**Search for the biaxial strain in the (010) plane that gives ZnCdSeS (Pmm2) a target mean nearest-neighbour distance**

The question is at which biaxial strain in the (010) plane the mean nearest-neighbour distance of ZnCdSeS (Pmm2) reaches 2.4637 Å, within 0.0020 Å. Calculations with PBE in VASP 6.6.1 answer it. Only the settings -1, 0, +1 and +2 % are available for runs.

The search starts at -1 %. The result is 2.4528 Å. The last result was too low. It follows from physics that stretching a crystal usually moves its atoms apart. The search accordingly proceeds to +1 %. The run gives 2.4740 Å.

By a straight line through the last two points, the target lies near 0.0 %. 0 % is the nearest setting available. It yields 2.4628 Å. This lies within the tolerance. The search ends after three runs.